We are looking for a crystal among 14 films with (010) faces with an ionisation energy of 7.0 eV, give or take 0.1 eV. Each candidate is calculated in turn with PBE in VASP. Earlier calculations give the mean nearest-neighbour distance for each candidate:

<table>
<tr><th>candidate</th><th>crystal structure</th><th>film</th><th>mean nearest-neighbour distance (Å)</th></tr>
<tr><td>Ga3SbAsP(010)</td><td>Cm</td><td>6.2 Å</td><td>2.447</td></tr>
<tr><td>SrCO3(010)</td><td>Pnma</td><td>10.3 Å</td><td>1.536</td></tr>
<tr><td>Si4GeC(010)</td><td>Cm</td><td>3.6 Å</td><td>1.989</td></tr>
<tr><td>LaTaO4(010)</td><td>Cmc2_1</td><td>22.5 Å</td><td>2.037</td></tr>
<tr><td>Sc2GaN3(010)</td><td>Immm</td><td>9.0 Å</td><td>2.171</td></tr>
<tr><td>Sb4Te3S3(010)</td><td>C2/m</td><td>4.1 Å</td><td>2.571</td></tr>
<tr><td>Ga2SbAs(010)</td><td>Pmc2_1</td><td>21.9 Å</td><td>2.545</td></tr>
<tr><td>AlGa3As2P2(010)</td><td>Cm</td><td>4.0 Å</td><td>2.347</td></tr>
<tr><td>TaNbO5(010)</td><td>P2_1/m</td><td>3.9 Å</td><td>1.858</td></tr>
<tr><td>Na2PtO2(010)</td><td>Immm</td><td>9.3 Å</td><td>2.148</td></tr>
<tr><td>GaIn3Sb4(010)</td><td>Cm</td><td>9.3 Å</td><td>2.778</td></tr>
<tr><td>Al4SbAs3(010)</td><td>Cm</td><td>6.2 Å</td><td>2.494</td></tr>
<tr><td>ZnCdO2(010)</td><td>Pmc2_1</td><td>18.2 Å</td><td>2.041</td></tr>
<tr><td>TiSiO4(010)</td><td>Cmmm</td><td>9.6 Å</td><td>1.836</td></tr>
</table>

Among films with (010) faces, a larger mean nearest-neighbour distance has mostly gone together with a lower ionisation energy in earlier results, which helps guide the choice here. Starting with LaTaO4(010), we get 6.1 eV. To bring the value up, we choose a crystal with a smaller mean nearest-neighbour distance, namely TiSiO4(010) (1.836 Å). The result is 7.4 eV. From the last two results, a straight line suggests a mean nearest-neighbour distance of about 1.898 Å. Among the remaining crystals, TaNbO5(010) with 1.858 Å is closest. It gives 6.8 eV. After three runs, the search ends without a hit. The results and the search rule point to a mean nearest-neighbour distance between 1.836 Å and 1.858 Å for the crystal we are after, and no candidate left on the list sits there. Closest result: TaNbO5(010), with 6.8 eV.